The question here is at which pressure the minimum direct gap of LaLuMgO4 (I4mm) reaches 3.41 eV, within 0.01 eV. It is answered with r2SCAN calculations in GPAW. For this question the available runs cover 0, 3, 6, 9 and 12 GPa only.

At 0 GPa, the starting point, the calculation yields 3.47 eV. Too high at the extreme setting, so the next run moves inward. At 6 GPa the result is 3.43 eV. A straight line through the last two runs reaches the target at about 9.0 GPa. The nearest available setting is 9 GPa, which gives 3.41 eV. With this the result falls inside the tolerance, so no further runs are needed.